## Finding the strain along [001] under uniaxial stress that gives CuSbS2 (Pnma) the wanted volume per atom

Problem: at which strain along [001] under uniaxial stress does the volume per atom of CuSbS2 (Pnma) reach 20.045 Å³, to within 0.008 Å³? We answer this with PBEsol calculations in VASP. Keep in mind that calculations are available only at -1, -0.5, 0, +0.5 and +1 %, so the answer has to be one of these settings.

A first run at 0 % gives 19.998 Å³. So far the result is too low. Recall that stretching a crystal usually gives it more volume. Following that, we try +1 % next and obtain 20.084 Å³. The linear estimate through the last two runs is about +0.55 %. At +0.5 %, the nearest setting available, the result is 20.042 Å³. This meets the target of 20.045 Å³ within the tolerance, so no further runs are needed.